A shear modulus of 16.67 GPa, to within 3.00 GPa, is the aim of a search among 12 crystals of space group Imma. Candidates are calculated one at a time with SevenNet-l3i5 in SevenNet. The volume per atom of each candidate is known from earlier calculations and is listed below.

| candidate | volume per atom (Å³) |
|---|---|
| Y2ZrHfO7 | 13.4 |
| RbTeSeO6 | 14.6 |
| TiVC2 | 9.6 |
| NaSnS2 | 22.4 |
| ScZnAlO4 | 11.0 |
| MgZnNi | 14.6 |
| BaSrCl2F2 | 22.5 |
| TiTaW | 17.1 |
| Al2CuS2O2 | 12.9 |
| MgZnPd | 16.7 |
| ZrHf3N2 | 15.8 |
| VSbSe4 | 25.5 |

Earlier results for crystals of space group Imma show that a larger volume per atom mostly goes with a lower shear modulus. This is used to guide the choice.

For ScZnAlO4, taken first, the shear modulus is found to be 78.60 GPa. The result exceeds the target, and a candidate with a larger volume per atom is therefore chosen, namely MgZnPd (16.7 Å³). It yields 33.07 GPa. Linear estimation from the last two results gives a volume per atom of about 18.8 Å³. The nearest remaining candidate, TiTaW (17.1 Å³), is calculated and gives 54.08 GPa. Contrary to the rule of thumb, TiTaW gives a value further from the target, which shows that the volume per atom is not the only factor. The search goes on. As the value is too high, NaSnS2 is calculated next, its volume per atom being larger at 22.4 Å³. The result is 23.76 GPa. A volume per atom of about 23.6 Å³ is estimated for the target by a straight line through the last two points. BaSrCl2F2, with 22.5 Å³, comes nearest and yields 16.89 GPa. The target is met by this crystal, so no further candidates are examined.